Finding the biaxial strain in the (0001) plane that gives LiTaO3 (R3c) a set minimum direct gap

VASP calculations with PBE guide the search. The target is a minimum direct gap of 3.643 eV for LiTaO3 (R3c), within 0.007 eV. We vary the biaxial strain in the (0001) plane. We can run the calculation only at -2.4, -1.2, 0, +1.2 and +2.4 %.

The first run, at 0 %, gives 3.729 eV. The value is too high. One run does not show which way to go, so we try -2.4 %. It gives 3.777 eV. Wrong direction. We switch to +1.2 % on the other side and get 3.691 eV. A straight line through the last two runs reaches the target at about +3.2 %. The nearest available setting is +2.4 %. It gives 3.647 eV. That is close enough to 3.643 eV, and we stop here after four runs.